In this example we search 10 crystals that contain tellurium for one with a band gap of 2.11 eV, within 0.05 eV. Each candidate's band gap is calculated in turn with PBE+D3 in SIESTA 5.4.2.

Earlier calculations give the formation energy for every candidate, as shown here.

| candidate | formation energy (eV/atom) |
|---|---|
| Mg8TeSeS6 (Pm) | −1.41 |
| InAuTeSe (P3m1) | −0.07 |
| Mg3HgTeS3 (Cm) | −1.08 |
| Be3Cd4Te6Se (Cm) | −0.28 |
| Zn3Te2Se (Cmc2_1) | −0.39 |
| GaAgTe2 (I-42d) | −0.23 |
| CdHgTeS (R3m) | −0.33 |
| In3Sb3Te8Se (Cm) | −0.25 |
| Cd5Hg3Te8 (Cm) | −0.27 |
| Hg4Te3Se (P-43m) | −0.19 |

We can use earlier results for crystals that contain tellurium here: those with a higher formation energy mostly have a smaller band gap, so this guides the choice. The search starts with Cd5Hg3Te8, for which we obtain 0.22 eV. That falls short of the target, so we choose a candidate with a lower formation energy, namely Mg8TeSeS6 at −1.41 eV/atom. The calculation gives 2.12 eV. This is within the tolerance, so this crystal is the one we were looking for.